To find a minimum optical phonon frequency of 32.7 cm⁻¹, within 1.0 cm⁻¹, among 11 crystals that contain antimony, we calculate the minimum optical phonon frequency of single candidates in turn, with PET-OMat-S in UPET 0.3.1.

We start from values of bulk modulus that were already calculated for every candidate:

| candidate | structure | bulk modulus (GPa) |
|---|---|---|
| AlHgSbS | R3m | 43.3 |
| SrCaCu2Sb2 | P-3m1 | 49.3 |
| MnAlSbS | R3m | 47.9 |
| GaIn3SbAs3 | R3m | 47.3 |
| AlGa4Sb2As3 | R3m | 51.8 |
| AlGa4Sb3P2 | R3m | 52.9 |
| AlGa2Sb3 | I-4m2 | 47.2 |
| AlIn5SbAs4P | Pm | 48.9 |
| TaNbSb2 | Imm2 | 130.6 |
| In6SbAs5 | P3m1 | 46.0 |
| InNi2BiSb2 | R3m | 70.8 |

Earlier results for crystals that contain antimony show that those with a higher bulk modulus mostly have a higher minimum optical phonon frequency. We use this to guide the choice.

The search opens with MnAlSbS. Its minimum optical phonon frequency is 55.0 cm⁻¹. The value lies above the target. Moving to a lower bulk modulus, we calculate AlHgSbS, whose bulk modulus is 43.3 GPa, and get 27.2 cm⁻¹. The result is below the target. We therefore try GaIn3SbAs3, with a higher bulk modulus of 47.3 GPa, and obtain 33.6 cm⁻¹. The search is finished, since this crystal comes close enough to 32.7 cm⁻¹. It took three runs.